Here we search for the share of As replaced by Sb that gives AsN (single layer) a lattice parameter a of 2.96 Å, within 0.02 Å, using PBE in VASP. Only the settings 0, 25, 50, 75 and 100 % are available for runs.

The first run, at 50 %, gives 3.13 Å. That is too high, and one run does not show which way to go, so we try 100 %. It gives 3.31 Å. A linear estimate from the last two runs points to about 3 %, so we run at 0 %, the closest setting, and get 2.96 Å. That is close enough to the target of 2.96 Å, and we are done after three runs.

Here are all the runs from this text, in the order they were carried out.

| share replaced (%) | a (Å) |
|---|---|
| 50 | 3.13 |
| 100 | 3.31 |
| 0 | 2.96 |